Target: a minimum direct gap of 2.293 eV, within 0.070 eV. Candidates: 9 crystals that contain selenium. Method: rev-vdW-DF2 in VASP, one candidate per run.

The table lists the formation energy for each candidate, taken from earlier calculations.

| candidate | structure | formation energy (eV/atom) |
|---|---|---|
| WMo3Te7Se | P3m1 | -0.2473 |
| HfPtSe2S2 | Pm | -0.9169 |
| BePbSeS | P3m1 | -0.5535 |
| GeSnSe2 | Pma2 | -0.3407 |
| Ge2Sb4Te7Se | Cm | -0.1219 |
| W4Te5Se3 | P3m1 | -0.2139 |
| Mo4Te7Se | Pm | -0.3014 |
| Zn4Te3Se | P4mm | -0.3403 |
| RbLiSe | P4/nmm | -1.2515 |

In earlier results for crystals that contain selenium, those with a higher formation energy mostly have a smaller minimum direct gap. The choice of candidate follows this trend. The search starts with Ge2Sb4Te7Se, which gives 0.268 eV. Since the result lies below the target, RbLiSe comes next, with a lower formation energy of -1.2515 eV/atom. Its value is 2.376 eV. This is too high, so the next candidate has a higher formation energy: HfPtSe2S2, at -0.9169 eV/atom. It gives 0.672 eV. After three runs, the search stops without a result. The results and the search rule place the wanted formation energy between -1.2515 eV/atom and -0.9169 eV/atom. None of the untried candidates lies in this interval. The nearest value came from RbLiSe: 2.376 eV.